The lattice parameter b of CaAs3 (C2/m) was to be brought to 7.464 Å, within 0.020 Å, by choosing the share of As replaced by P. Each run used PBEsol in VASP 6.6.1. Runs were possible only at 0, 16.7, 66.7, 83.3 and 100 %.

Run 1 was made at 16.7 % and gave 7.414 Å. The value was below the target. With a single run the direction was unknown, so a second run followed at 0 %, giving 7.459 Å. As this lay within the tolerance, the search stopped here, having used two runs.